Calculations with PET-OMAD-S in UPET 0.3.1 are used to locate the share of Sr replaced by Ba at which the lattice parameter a of SrAlSiH (P3m1) reaches 4.201 Å to within 0.005 Å. Runs are limited to 0, 33.3, 66.7 and 100 %, and no intermediate settings are available.

The initial calculation at 66.7 % yields 4.267 Å.

Because this is above the target and one run cannot show the trend, a second run at 100 % is needed. It yields 4.301 Å.

A straight line through the last two runs reaches the target at about 2 %. The nearest available setting is 0 %, which gives 4.202 Å.

With this, the target of 4.201 Å is met within the tolerance, and the search stops here.